### Finding the biaxial strain in the (111) plane that gives ZnO (zinc blende) a set volume per atom

We want the biaxial strain in the (111) plane at which the volume per atom of ZnO (zinc blende) reaches 11.870 Å³, within 0.020 Å³. LDA calculations in CP2K answer this. Our data set gives results at 0, +1, +2 and +3 % only.

Run one uses 0 % and yields 11.501 Å³.

Our current result is too low. Because stretching a crystal usually gives it more volume, we choose +1 % next. That run gives 11.623 Å³.

Fit a straight line to the last two points. It predicts the target at about +3.0 %. At +3 %, the nearest setting, we obtain 11.867 Å³.

This is close enough. We end the search here.